## Among films with (100) faces, a crystal with a given ionisation energy

One at a time, 12 films with (100) faces are calculated with PBEsol in VASP until one shows an ionisation energy of 8.028 eV, within 0.200 eV.

For each candidate, earlier calculations give the mean nearest-neighbour distance shown in the table.

```
candidate	crystal structure	film	mean nearest-neighbour distance (Å)
LaZnSbO(100)	–	8 Å, Sb at the surface	2.44
Zn5TeS4(100)	I-4m2	5.9 Å	2.31
Al5As4P(100)	I-4	4.5 Å	2.40
SnO2(100)	P4_2/mnm	9.5 Å	2.04
Mg4HgTe5(100)	I-4	20.4 Å	2.76
Zr3Hf2O10(100)	–	9 Å, Hf at the surface	2.05
KMnCuS2(100)	I-4m2	3.9 Å	2.42
Mg2CdO3(100)	C2/m	6.6 Å	2.12
GaInO3(100)	C2/m	6.4 Å	1.91
CdSeO4(100)	Pmn2_1	13.1 Å	1.76
NaAgO2(100)	C2/m	8.4 Å	2.09
SiO2(100)	rutile	6.3 Å	1.73
```

For films with (100) faces, earlier results indicate that the ionisation energy is mostly lower where the mean nearest-neighbour distance is larger. The search uses this as a guide. Calculated first, Al5As4P(100) gives 5.612 eV. That is too low, so a crystal with a smaller mean nearest-neighbour distance comes next: SnO2(100), whose mean nearest-neighbour distance is 2.04 Å. It gives 8.076 eV. Since this is within the tolerance of the target value, this crystal is the one that was looked for, found after two runs.